The task is to find, among 11 crystals that contain yttrium, a crystal with a formation energy of -0.6520 eV/atom, within 0.0500 eV/atom. Candidates are calculated one at a time with PET-OMat-S in UPET.

Earlier calculations give the following values of mean nearest-neighbour distance for the candidates.

| candidate | mean nearest-neighbour distance (Å) |
|---|---|
| Y4Sc3InN8 (P2/m) | 2.3347 |
| YGa2N3 (C2/c) | 2.1083 |
| YAl2InN4 (Pm) | 1.9724 |
| CsY2AsC (P4mm) | 2.7336 |
| YPt2Sn2 (I4/mmm) | 2.8195 |
| Y3Ga4N7 (C2/m) | 2.1223 |
| YAl2GaN4 (P3m1) | 1.9624 |
| YAl8Cu4 (I4/mmm) | 2.6349 |
| YN (rock salt) | 2.4520 |
| Y2AlCo2As (P4mm) | 2.5911 |
| LaYCo6Sn4 (P6/mmm) | 2.6623 |

The choice of candidates follows a trend seen in earlier results for crystals that contain yttrium, where a larger mean nearest-neighbour distance mostly goes with a higher formation energy.

Candidate 1 is Y3Ga4N7, and the result is -0.7268 eV/atom.

The value lies below the target, so Y4Sc3InN8, whose mean nearest-neighbour distance is larger at 2.3347 Å, is calculated next. It gives -1.5588 eV/atom.

The result of Y4Sc3InN8 did not follow the working rule and moved away from the target. Other factors besides the mean nearest-neighbour distance are involved, and further candidates are calculated. Since the value falls short of the target, a crystal with a larger mean nearest-neighbour distance is chosen next. This is YPt2Sn2, at 2.8195 Å, which gives -0.6279 eV/atom.

The result agrees with the target of -0.6520 eV/atom within the tolerance. The search ends with this crystal.